We search 11 crystals that contain antimony for one whose maximum zone-centre phonon frequency without LO shift equals 364.73 cm⁻¹ within 7.00 cm⁻¹. Each candidate in turn gets a calculation with GFN1-xTB in tblite 0.8.0. Each candidate comes with a known mean atomic mass, as listed below:

\begin{tabular}{lrr}
\hline
candidate & structure & mean atomic mass (u) \\
\hline
In5SbAs2P2 & I-4m2 & 90.77 \\
Al6SbAsP4 & Pm & 40.21 \\
Al6SbAs3P2 & Cm & 47.53 \\
Al2In2SbAs3 & R3m & 78.77 \\
Ga2In2SbN3 & P3m1 & 66.61 \\
Ga2In2SbAs3 & P3m1 & 89.45 \\
In4SbP3 & P3m1 & 84.25 \\
Ga8Sb2As3P3 & Pm & 69.94 \\
Ga5SbAs4 & Imm2 & 77.01 \\
In6SbAsP4 & Cm & 84.12 \\
Ga2In2SbP3 & P3m1 & 72.97 \\
\hline
\end{tabular}

The choice follows a trend from earlier results for crystals that contain antimony: those with a higher mean atomic mass mostly have a lower maximum zone-centre phonon frequency without LO shift. Starting with In5SbAs2P2, we find a maximum zone-centre phonon frequency without LO shift of 333.62 cm⁻¹. This is too low, so the next candidate has a lower mean atomic mass: In6SbAsP4, with 84.12 u. It gives 339.11 cm⁻¹. From a straight line through the last two results, the target corresponds to a mean atomic mass of about 53.09 u. Of the crystals left, Al6SbAs3P2 (47.53 u) fits best and returns 413.24 cm⁻¹. The last two points, on a straight line, place the target near a mean atomic mass of 71.47 u. We choose Ga2In2SbP3, whose mean atomic mass of 72.97 u comes closest, and obtain 361.35 cm⁻¹. This crystal is therefore the one the search looks for.